SrPb3 (Cu3Au type): adjusting biaxial strain in the (001) plane to reach a chosen volume per atom

Task for SrPb3 (Cu3Au type): tune the biaxial strain in the (001) plane until the volume per atom hits 29.9 Å³, within 0.1 Å³. All runs use PBEsol in SIESTA 5.4.2. The only settings we can calculate are -3, -2, -1 and 0 %.

We begin with -1 %, which yields 30.6 Å³. We know that stretching a crystal usually gives it more volume. With the value too high, the next setting is -2 %, and it returns 30.2 Å³. The linear estimate from the last two runs points to -2.7 %. We run at -3 %, the closest setting we have, and get 29.9 Å³. We stop at -3 %, where the value of 29.9 Å³ meets the target. The search uses three runs.